### Finding the biaxial strain in its plane at which ZrPtSe3S (single layer) reaches a given band gap

To find the biaxial strain in its plane that gives ZrPtSe3S (single layer) a band gap of 0.74 eV within 0.01 eV, I ran PBE calculations in CP2K. Settings other than -1.5, -0.75, 0, +0.75 and +1.5 % cannot be run.

I started at -0.75 %, which gives 0.60 eV.

The value is too low. With only one run the direction is unknown, so I tried -1.5 %, which gives 0.55 eV.

The last two runs give a linear estimate of about +1.35 %. The next run is at +1.5 %, the nearest setting, and gives 0.74 eV.

The result is within the tolerance. The search is finished after three runs.